**Si3N4 (I-43d): finding the share of N replaced by O that gives a wanted maximum gap near the Fermi level**

We looked for the share of N replaced by O at which the maximum gap near the Fermi level of Si3N4 (I-43d) comes to 3.83 eV, allowing a tolerance of 0.04 eV. Each run used PBEsol in VASP 6.6.1. Calculations are available only at the following settings: 0, 3.12, 6.25 and 12.5 %.

The first run, at 6.25 %, gives 3.66 eV. The result lies below the target. To learn which way to move, a second run was made at 12.5 %, and it gives 3.09 eV. A straight line through the last two runs reaches the target at about 4.4 %. The nearest available setting is 3.12 %, which gives 3.81 eV. At 3.12 % the result is 3.81 eV, close enough to 3.83 eV. The search took three runs.

Each run discussed above appears in the table below, in the order it was performed.

```
share replaced (%)  max. gap near the Fermi level (eV)
6.25                                              3.66
12.5                                              3.09
3.12                                              3.81
```